Target band gap within crystals that contain lead

Which of 11 crystals that contain lead has a band gap of 5.58 eV within 0.20 eV? Band gap is calculated one candidate at a time with GLLB-SC in GPAW. Prior structure relaxation: PBEsol. Candidates and their known mean atomic mass:

```json
[
  {"candidate": "CdPbS2", "structure": "Pmn2_1", "mean atomic mass (u)": 95.93},
  {"candidate": "HfTiPb2O6", "structure": "I4/m", "mean atomic mass (u)": 73.68},
  {"candidate": "MgHg2PbS4", "structure": "P3m1", "mean atomic mass (u)": 95.12},
  {"candidate": "SnPbTeS", "structure": "R3m", "mean atomic mass (u)": 121.39},
  {"candidate": "CaZr2PbO6", "structure": "P4/mmm", "mean atomic mass (u)": 52.57},
  {"candidate": "CdPbSe2", "structure": "R3m", "mean atomic mass (u)": 119.39},
  {"candidate": "MgPbSeS", "structure": "R3m", "mean atomic mass (u)": 85.63},
  {"candidate": "ZnPbS2", "structure": "Pmmn", "mean atomic mass (u)": 84.17},
  {"candidate": "PbZrO3", "structure": "Cmcm", "mean atomic mass (u)": 69.28},
  {"candidate": "Pb2SeS", "structure": "P3m1", "mean atomic mass (u)": 131.36},
  {"candidate": "BaZr2PbO6", "structure": "P4/mmm", "mean atomic mass (u)": 62.30}
]
```

In earlier results for crystals that contain lead, mean atomic masses and band gaps mostly move in opposite directions: a higher mean atomic mass usually means a smaller band gap. This guides the choice.

The first candidate, MgHg2PbS4, gives 1.40 eV. Below the target, so a lower mean atomic mass is tried next. CaZr2PbO6, at 52.57 u, gives 5.64 eV. Match found after two runs: this crystal meets 5.58 eV within tolerance.